Screening crystals that contain indium for a target formation energy

My aim is a crystal among 15 crystals that contain indium with a formation energy of -0.785 eV/atom, give or take 0.070 eV/atom. I run r2SCAN calculations in the unnamed code for one candidate after another.

I start from earlier calculations, which give the volume per atom for every candidate:

| candidate | structure | volume per atom (Å³) |
|---|---|---|
| InBSbP | R3m | 21.9 |
| AlIn5As2P4 | Cm | 25.6 |
| InSbAsN | P3m1 | 22.6 |
| YSc4InN6 | Pm | 12.1 |
| MgAlInO4 | R3m | 11.1 |
| Ti4In2SiO | P-3m1 | 16.6 |
| YSc2InN4 | I-4m2 | 12.6 |
| YSc2In3N6 | I4mm | 12.6 |
| InBiSbAs | R3m | 27.6 |
| InCd2AgSe4 | I-42m | 28.5 |
| Ga3In2As5 | I-4m2 | 25.0 |
| AlIn4P5 | R3m | 24.7 |
| Ga2In4As3N3 | P3m1 | 19.8 |
| In2Bi | P6/mmm | 29.0 |
| Ga2InAg3S6 | C2/m | 21.6 |

Earlier results for crystals that contain indium show that those with a larger volume per atom mostly have a higher formation energy, and I used this to guide my choice.

I started with YSc2In3N6. Its formation energy comes out as -0.979 eV/atom. Since the result is too low, I moved to Ti4In2SiO, whose volume per atom is larger at 16.6 Å³. The result is -0.822 eV/atom. This crystal is the one that matches the target of -0.785 eV/atom, so the search is complete.